# Selecting a crystal from crystals that contain aluminium by its maximum instantaneous d-shell moment

The task is to find, among 12 crystals that contain aluminium, one with a maximum instantaneous d-shell moment of 1.776 μB to within 0.050 μB. I run PBEsol+DMFT in w2dynamics 1.1.5 on the bands of Quantum ESPRESSO 7.5 for one candidate after another. The geometries come from a prior relaxation carried out with r2SCAN. DMFT describes the paramagnet at 600 K.

The table gives the maximum lasting d-shell moment of each candidate, taken from earlier calculations.

| candidate | structure | max. lasting moment of a d shell (μB) |
|---|---|---|
| Al7Ni5Pt2 | P2/m | 0.04 |
| Ta2Al3Co | R-3m | 0.24 |
| Al5CoPd3 | Imm2 | 0.30 |
| AlGaFe2Co4 | P4/nmm | 2.59 |
| Mn3Al2Re | Amm2 | 0.58 |
| NbAl5Ni2 | I4/mmm | 0.08 |
| AlGaRh2 | P-3m1 | 0.05 |
| AlFe6SnC2 | Fm-3m | 0.87 |
| AlNiCu2 | P4/mmm | 0.06 |
| TiAlAg2 | P4/mmm | 0.63 |
| AlGaNi2 | Heusler | 0.04 |
| Al3PtRu2 | Cmmm | 0.04 |

The choice follows what earlier results show for crystals that contain aluminium, namely that the maximum instantaneous d-shell moment tends to rise with the maximum lasting d-shell moment.

First I calculate AlNiCu2 and get 0.944 μB. Since this falls short, the next candidate should have a larger maximum lasting d-shell moment. I choose TiAlAg2, at 0.63 μB, and get 1.766 μB. This crystal meets the target, and I end the search.